For BaSr2MgGe2O8 (P-3m1), the biaxial strain in the (0001) plane is sought at which the volume per atom equals 13.76 Å³ to within 0.05 Å³. The runs are done with rigid-ion Morse in LAMMPS. The available settings are limited to -4.5, -3, -1.5 and 0 %.

Starting at 0 % gives a value of 14.44 Å³. So far the value was too high. The next setting, -1.5 %, lies on the side indicated by the fact that stretching a crystal usually gives it more volume. Its result was 14.08 Å³. By a straight line through the two latest values, the target lies at about -2.8 %. At -3 %, the nearest setting, the result is 13.73 Å³. This meets the target of 13.76 Å³ within the tolerance, and the search stops after three runs.